The question for Te (P3_121) is at which strain along [11-20] under uniaxial stress its volume per atom reaches 32.19 Å³, within 0.03 Å³. I am answering it with PBE+D3(BJ) calculations in VASP. I have set up calculations at -2, -1, 0, +1 and +2 % only. Settings between these values are not possible.

At 0 % I get 32.05 Å³. The value so far was too low. Since stretching a crystal usually gives it more volume, I moved to +1 %, on the side this points to, and obtained 32.18 Å³. Since this is within the tolerance, no further runs were needed.